The task here is to find the pressure at which the minimum direct gap of Ca2OF2 (Cmmm) comes to 3.286 eV, within 0.007 eV. We answer it by calculation with LDA in Quantum ESPRESSO 7.5. All crystal structures were first relaxed with a different method, namely r2SCAN, and then used in these calculations. Calculations are available only at the following settings: 0, 1.5, 3 and 4.5 GPa.

At 0 GPa, the starting point, the result is 3.148 eV. Because the opening run used a setting at the end of the range and fell short, every remaining candidate lies on a single side of it. We take 3 GPa next and obtain 3.259 eV. The last step went the right way but not far enough, so the next run is made further on, at 4.5 GPa. It gives 3.284 eV. The result meets the target of 3.286 eV within the tolerance, which ends the search after three runs.